For Na2Au (I4/mcm), we search for the thickness of a film with (101) faces that brings the mean nearest-neighbour distance to 2.8103 Å. A result within 0.0010 Å counts as a match. The method is LDA, and the program is the unnamed code. Only the following settings are possible for the runs: 4.3, 6.5, 8.7 and 10.9 Å.

We start at 6.5 Å. The result is 2.8267 Å. The value is too high. With only one run, we do not know which direction helps. We try 10.9 Å next and get 2.8325 Å. The last change made the result worse. So we go to the other side, to 4.3 Å. This gives 2.8107 Å. That is close enough to the target of 2.8103 Å. The search stops here.

All the runs described above are listed here in order.

\begin{tabular}{lr}
\hline
thickness (Å) & mean nearest-neighbour distance (Å) \\
\hline
6.5 & 2.8267 \\
10.9 & 2.8325 \\
4.3 & 2.8107 \\
\hline
\end{tabular}